In this example we had 12 gallium-doped crystals that contain nitrogen and wanted to find one with a substitution energy of 1.9 eV, within 0.2 eV. We calculated the substitution energy with r2SCAN in the unnamed code, one candidate at a time. Earlier calculations had given us the change in volume per atom for each candidate. The table below lists them.

| candidate | crystal structure | defect | change in volume (%) |
|---|---|---|---|
| AlN | wurtzite | Ga-doped, +2.4% biaxial strain in the (0001) plane, cell of 72 atoms | 0.199 |
| CN | Pnnm | Ga-doped, cell of 64 atoms | 3.444 |
| Ti2AlN | P6_3/mmc | Ga-doped, cell of 32 atoms | −0.155 |
| Y3InN4 | I4/mmm | Ga-doped, cell of 32 atoms | −0.056 |
| BN | wurtzite | Ga-doped, cell of 72 atoms | 2.314 |
| Ti2InN | P6_3/mmc | Ga-doped, cell of 32 atoms | −1.198 |
| Al2PN | R3m | Ga-doped, cell of 52 atoms | 0.045 |
| MnSiN2 | Pna2_1 | Ga-doped, cell of 32 atoms | 0.847 |
| YScIn2N4 | R-3m | Ga-doped, cell of 32 atoms | −0.729 |
| Y2C3N6 | C2/m | Ga-doped, cell of 33 atoms | 2.152 |
| SiGeSnN4 | P2_1/m | Ga-doped, cell of 28 atoms | −1.909 |
| NbN | NiAs type | Ga-doped, cell of 48 atoms | 0.005 |

Our choice was guided by earlier results for gallium-doped crystals that contain nitrogen. In those, a larger change in volume per atom had mostly come with a higher substitution energy.

As the first candidate we took Ga-doped BN. The result was 4.6 eV. This was too high, so next we chose a crystal with a smaller change in volume per atom: Ga-doped AlN, whose change in volume per atom is 0.199 %. It gave 1.9 eV. The value lay within the tolerance, so this crystal was the one, and the search was complete after two runs.